# Finding the strain along [001] under uniaxial stress that gives LuYSi2O7 (C2) a chosen transverse strain

Let's find the strain along [001] under uniaxial stress at which the transverse strain of LuYSi2O7 (C2) hits -0.507 %, within 0.050 %. We use VASP with PBEsol for each run. The list of possible settings is short: -1.6, -0.8, +0.8 and +1.6 %. Nothing outside that list can be run.

We begin at -1.6 %, which gives 0.554 %. The value so far is too high. We know that a crystal that is stretched in one direction usually shrinks across it, so the next setting should be on the side this points to. That is +0.8 %, and it gives -0.270 %. A straight line through the two most recent points crosses the target at about +1.49 %. Running at the nearest setting, +1.6 %, gives -0.535 %. That falls within the tolerance, so we are done.